Finding the strain along [001] under uniaxial stress at which LuVO4 (I4_1/amd) reaches a given band gap

In this exercise, the strain along [001] under uniaxial stress is varied until the band gap of LuVO4 (I4_1/amd) equals 4.25 eV within 0.01 eV. The values are calculated with HSEsol using the unnamed plane-wave code. It should be mentioned that the crystal structures had been relaxed with PBE before these values were calculated. Runs may be carried out at 0, +1.5, +3 and +4.5 %, and at no other settings.

The calculation at 0 %, our starting point, gives 4.34 eV. The first run was made at the extreme setting, and the value obtained is too high. Only settings on one side remain, so +3 % is taken next. It gives 4.25 eV. The result therefore meets the target within the tolerance. In total, two runs were needed.